Using UPET at the PET-OMAD-S level, we search for the strain along [1-100] under uniaxial stress at which the density of SiGe3 (P3m1) equals 4.650 g/cm³ within 0.006 g/cm³. In the present work, only the settings -2.4, -1.2, 0, +1.2 and +2.4 % were accessible to calculation.

The first run, at -2.4 %, gives 4.712 g/cm³. The value obtained so far is too high. Since stretching a crystal usually lowers its density, the next run used -1.2 %, which gave 4.680 g/cm³. A linear estimate from the last two runs gives about -0.1 %. The nearest setting that can be used is 0 %, yielding 4.649 g/cm³. The result agrees with the target of 4.650 g/cm³ within the tolerance, which concludes the search.